Finding a crystal with the wanted density among crystals of space group P-6m2

This page follows a search among 8 crystals of space group P-6m2 for a density of 4.556 g/cm³, within 0.200 g/cm³. Each candidate gets its own rev-vdW-DF2 calculation in CP2K 2026.2. For each candidate we already know the mean atomic mass, as listed below.

```
candidate  mean atomic mass (u)
AlCu2Ag                      65
CaInH2N                      34
NbW3Te8                     139
NbW3S8                       75
ScZn2Se3F                    62
NbWTe4                      131
NbW3Se8                     106
WMoBi2I2                    159
```

We choose candidates using a trend from earlier results for crystals of space group P-6m2: where the mean atomic mass is higher, the density is mostly higher. The first candidate is NbWTe4, and its density comes out as 8.040 g/cm³. We need a lower result, so we take AlCu2Ag, with a lower mean atomic mass of 65 u. The calculation gives 6.574 g/cm³. Too high, so we pick CaInH2N, with a lower mean atomic mass of 34 u, and get 2.871 g/cm³. Fitting a straight line to the last two results gives about 48 u for the mean atomic mass. The closest candidate left is ScZn2Se3F (62 u), which yields 5.727 g/cm³. The search ends here without a match. The results so far and the search rule place the wanted crystal at a mean atomic mass between 34 u and 62 u, but none of the untried candidates falls in that range. The closest result is that of ScZn2Se3F, at 5.727 g/cm³.